### Screening films with (11-20) faces by surface energy

Here the search runs over 13 films with (11-20) faces. The aim is a surface energy of 2.94 J/m², within 0.10 J/m², and each candidate is calculated separately with PET-OMAD-S in UPET 0.3.1. Earlier calculations give the mean nearest-neighbour distance of every candidate. These values are collected in the following table.

| candidate | crystal structure | film | mean nearest-neighbour distance (Å) |
|---|---|---|---|
| TaNbCN(11-20) | R3m | 6.3 Å | 2.091 |
| AgPtBi2(11-20) | P-3m1 | 8.9 Å | 2.753 |
| GaCdSbSe(11-20) | R3m | 15.1 Å | 2.537 |
| LiCuBrCl(11-20) | P3m1 | 7.8 Å | 2.298 |
| AlB2AsP2(11-20) | P3m1 | 3.5 Å | 1.961 |
| Al2In3P5(11-20) | R3m | 6.1 Å | 2.413 |
| Al4Sb3As(11-20) | R3m | 10.7 Å | 2.570 |
| CdPbTe2(11-20) | R-3m | 4.4 Å | 2.843 |
| AlGa2InAs4(11-20) | R3m | 8.3 Å | 2.465 |
| TaNbN2(11-20) | P-6m2 | 5.8 Å | 2.088 |
| MgCdS2(11-20) | P3m1 | 8.1 Å | 2.419 |
| HfTiC(11-20) | R3m | 6.3 Å | 2.076 |
| AlInAs2(11-20) | R3m | 4.2 Å | 2.485 |

In earlier results for films with (11-20) faces, the crystals whose mean nearest-neighbour distance is larger mostly have a surface energy that is lower. This trend guides the choice.

We begin with CdPbTe2(11-20) and obtain 0.18 J/m². The result lies below the target. We therefore turn to a crystal with a smaller mean nearest-neighbour distance, namely TaNbCN(11-20) (2.091 Å), and obtain 2.96 J/m². This crystal satisfies the search, which ends here after two runs.